At which pressure does the mean nearest-neighbour distance of Sc2AlInN4 (Pmmm) reach 2.1208 Å, to within 0.0030 Å? Calculations with PBEsol in Quantum ESPRESSO answer this. Runs are possible only at 0, 5, 10, 15 and 20 GPa.

Starting at 0 GPa, the value comes out at 2.1521 Å. 10 GPa is tried next because the value so far is too high and pressure usually brings the atoms closer together. The result is 2.1220 Å. This is close enough, and the search ends.